# Share of Pb replaced by Hf required for a target lattice parameter c in PbO2 (rutile)

This record addresses the following question: at which share of Pb replaced by Hf does the lattice parameter c of PbO2 (rutile) reach 3.3214 Å, within 0.0100 Å? The answer is determined by calculations with SCAN+rVV10 in VASP. Results exist for the settings 0, 25, 50, 75 and 100 % only. Intermediate settings were not computed.

Starting at 100 %, the value obtained is 3.1926 Å.
A value that is too low at the outermost setting leaves only one direction open. This was the outcome of the first run, and the search continued with 50 %, which gave 3.3216 Å.
This value lies within the tolerance of the target, and the search stops after two runs.
An interpolation between the runs places the exact value of 3.3214 Å near 50.1 %.